**Pressure needed for a chosen mean nearest-neighbour distance in Sc2SeS2 (I-4m2)**

At what pressure does the mean nearest-neighbour distance of Sc2SeS2 (I-4m2) reach 2.4723 Å, within 0.0020 Å? Calculations with LDA in GPAW were used to find out. Calculations are available only at the following settings: 0, 1.5, 3 and 6 GPa.

The first run, at 1.5 GPa, gives 2.4594 Å. The value so far is too low. Since pressure usually brings the atoms closer together, the next setting to try is 0 GPa, which gives 2.4733 Å. This is within the tolerance of the target, so the search stops here after two runs. To hit 2.4723 Å exactly, interpolation between the runs suggests a setting of about 0.11 GPa.